## Longitudinal speed of sound of Al2SbAs (Pmm2) as a function of share of As replaced by P

The aim is to establish the share of As replaced by P for which the longitudinal speed of sound of Al2SbAs (Pmm2) lies within 0.1 km/s of 5.5 km/s. To this end, runs at several settings were made with PBEsol in VASP. The available settings are restricted to 0, 33.3, 66.7 and 100 %, and no intermediate values can be computed.

At 0 %, the starting point, the result is 5.1 km/s. A value that is too low at the extreme setting used first confines the search to one side. Accordingly, the next run is made at 33.3 % and gives 5.3 km/s. A straight line through the last two runs reaches the target at about 67 %. The nearest available setting is 66.7 %, which gives 5.5 km/s. This value lies within the tolerance, so no further runs are needed.